### Screening crystals of four elements for a target minimum direct gap

Which of 8 crystals of four elements has a minimum direct gap of 3.588 eV, within 0.080 eV? The minimum direct gap is calculated with PBEsol in Quantum ESPRESSO for one candidate at a time. For each candidate, the formation energy is already available from earlier calculations. Values are listed below.

| candidate | formation energy (eV/atom) |
|---|---|
| MgZnSiO4 (I2_12_12_1) | -2.4689 |
| Al4Ga4SbP7 (Pm) | -0.4234 |
| Si2GeSnO8 (Cmmm) | -2.1852 |
| CsGeI2Br (Pmmm) | -1.0662 |
| CaZn2CdO4 (Pm) | -1.6966 |
| Cd5Te2Se2S (Imm2) | -0.4746 |
| TaRuCN (R3m) | -0.3952 |
| YSc3InN5 (R3m) | -1.5697 |

The choice relies on earlier results for crystals of four elements: where the formation energy is higher, the minimum direct gap is mostly smaller.

CsGeI2Br is calculated first: 1.700 eV. That is too low. Next comes a crystal with a lower formation energy: MgZnSiO4, at -2.4689 eV/atom. It gives 3.557 eV. This crystal matches the target of 3.588 eV. The search ends after two runs.